**Finding the thickness of a film with (111) faces at which W (bcc) reaches a set density of states near the Fermi level**

The task is to find the thickness of a film with (111) faces at which W (bcc) has a density of states near the Fermi level of 0.43 states/eV per atom, within 0.02 states/eV per atom. The runs use PBEsol in VASP. At settings other than 3.6, 10, 16.4 and 22.8 Å, no runs are possible.

Starting at 3.6 Å, the result is 1.68 states/eV per atom.

Result of the first run: too high, at an extreme setting. That leaves the settings on one side only. Next: 10 Å, which gives 0.61 states/eV per atom.

The value moved toward the target without reaching it. Going further, to 22.8 Å, gives 0.44 states/eV per atom.

Here the result meets the target of 0.43 states/eV per atom within the tolerance, and the search is finished.